**Searching among crystals that contain rhodium for a chosen mean nearest-neighbour distance**

Here 13 crystals that contain rhodium are screened for a mean nearest-neighbour distance of 2.6441 Å, within 0.0300 Å. The mean nearest-neighbour distance of each candidate is computed separately with MACE-MPA-0 in MACE 0.3.16. The following table lists the mean atomic mass, which is known for every candidate.

```
candidate	structure	mean atomic mass (u)
Li2ScRhO4	P-3m1	28.22
NiPtRh6	P-6m2	108.90
LaInRh2Sn	I4mm	115.65
NbRhIr2O8	Imm2	59.02
CoRh	NiAs type	80.92
Al4Co2NiRh	P4/mmm	48.42
Cu3AgRh2	Pm	84.05
Fe5NiRh4	P4/m	74.96
RhRu	R-3m	101.99
AlFePtRh	Pmmm	95.20
Pd2Rh	CdI2 type	105.25
Rh2Bi	antifluorite	138.27
Ta2AlRhO8	Imm2	51.65
```

The choice of candidates rests on earlier results for crystals that contain rhodium. In these, the mean nearest-neighbour distance is mostly larger where the mean atomic mass is higher. The first candidate, Al4Co2NiRh, gives 2.4950 Å. Being below the target, this calls for a candidate with a higher mean atomic mass. Ta2AlRhO8, at 51.65 u, gives 1.9495 Å. Contrary to expectation, Ta2AlRhO8 lies further from the target. This shows that the mean atomic mass alone does not decide the outcome. A result that is too low calls for a higher mean atomic mass. The candidate LaInRh2Sn has 115.65 u. It yields 2.7592 Å. A straight line through the last two results puts the target at a mean atomic mass of about 106.55 u. Of the crystals left, Pd2Rh comes nearest (105.25 u) and gives 2.7526 Å. The result is above the target. The next candidate, AlFePtRh, has a lower mean atomic mass of 95.20 u and gives 2.6491 Å. The target was 2.6441 Å, and this result lies within the tolerance. This crystal is therefore the one that was sought.